For VC (rock salt), the aim is a Fermi velocity of 5.077 ×10⁵ m/s, within 0.010 ×10⁵ m/s, and the quantity to be varied is the pressure. The calculations were carried out at the LDA level in Elk. Before these calculations, the structures were relaxed using PBEsol. Calculations are, however, available only at 0, 5, 10, 15 and 20 GPa, so the answer must be drawn from these settings alone.

Starting at 0 GPa, one obtains 4.781 ×10⁵ m/s. At the extreme setting tried first, the value came out too low. This leaves only the settings on one side of it, and of these 5 GPa is the next to be tried, yielding 4.860 ×10⁵ m/s. A straight line through the last two runs reaches the target at about 18.7 GPa. The nearest available setting is 20 GPa, which gives 5.071 ×10⁵ m/s. This falls within the tolerance, and the search concludes after three runs.